# Target work function in films that contain silicon

Among 14 films that contain silicon, one with a work function of 4.74 eV, within 0.04 eV, is sought. The work function is obtained with r2SCAN in the unnamed plane-wave code, one candidate per run. The mean nearest-neighbour distance of each candidate is known from earlier calculations and is listed below.

| candidate | crystal structure | film | mean nearest-neighbour distance (Å) |
|---|---|---|---|
| Co2NiSi6(11-20) | P-3m1 | 7.5 Å | 2.2885 |
| SiC(100) | C2/m | 5.0 Å | 1.6873 |
| PtSi(001) | Pnma | 15.0 Å | 2.4022 |
| ZrTaIr2Si2(100) | Pmn2_1 | 3.9 Å | 2.4810 |
| LaCu2Si2(100) | I4/mmm | 8.3 Å | 2.5085 |
| NbSi2(100) | I4/mmm | 4.9 Å | 2.5605 |
| ZrSi(100) | Pnma | 6.9 Å | 2.5598 |
| WMo2Si6(001) | C222 | 6.6 Å | 2.5164 |
| WMoSi3Ge(010) | Amm2 | 6.8 Å | 2.5368 |
| Pd4Si3Ge(001) | – | 12 Å, Ge at the surface | 2.4252 |
| NiPtSi2(010) | Pmc2_1 | 22.9 Å | 2.3153 |
| NbWSi(001) | – | 10 Å, Si at the surface | 2.6109 |
| NiPdSiGe(100) | Pmn2_1 | 8.4 Å | 2.3294 |
| TiTaSi4(100) | Amm2 | 3.5 Å | 2.4429 |

The candidates are films that contain silicon. For such films that contain silicon, earlier results link a larger mean nearest-neighbour distance with a smaller work function in most cases. The choice relies on this link.

Starting with LaCu2Si2(100), the result is 3.86 eV. The value falls short of the target, so the search moves to a smaller mean nearest-neighbour distance. Co2NiSi6(11-20), at 2.2885 Å, gives 5.09 eV. Joining the two most recent results by a straight line indicates a mean nearest-neighbour distance of about 2.3511 Å. Among those left, NiPdSiGe(100) (2.3294 Å) lies nearest and gives 4.68 eV. Below target. Next is NiPtSi2(010), chosen for its smaller mean nearest-neighbour distance (2.3153 Å), with the result 4.71 eV. The result matches the target of 4.74 eV within the tolerance, so this crystal is the one sought.